Which of the 16 crystals of space group Cm reaches a mean nearest-neighbour distance of 2.962 Å, within 0.030 Å? We answer this by calculating candidates one at a time with PET-OMat-S in UPET.

The mean atomic mass is already known for each candidate and is listed in the table below.

| candidate | mean atomic mass (u) |
|---|---|
| Ta2W4C3N3 | 98 |
| Al3In2Sb3As2 | 83 |
| AlGa3As2P2 | 56 |
| Zr2Hf4C5N | 81 |
| Zn3Cd2Se2S3 | 68 |
| Y2Sc2GaN5 | 41 |
| ScIn3B2N6 | 41 |
| GaIn2As3 | 87 |
| Sc2Nb2AgAu | 97 |
| SiSnC8 | 24 |
| ZrHfO4 | 56 |
| Hf2Ta2NbCN4 | 88 |
| Nb2AsP | 73 |
| Hf2NbVN4 | 70 |
| GaInO3 | 47 |
| Mg2ZnHgS4 | 55 |

We let earlier results guide the search. For crystals of space group Cm, those with a higher mean atomic mass have mostly shown a larger mean nearest-neighbour distance.

1. A first run for Zn3Cd2Se2S3 yields 2.424 Å.
2. Since the value is too low, we picked Sc2Nb2AgAu, which has a higher mean atomic mass of 97 u. The result is 2.968 Å.

The result lies close enough to 2.962 Å, which makes this crystal the one we wanted. The search ended after two runs.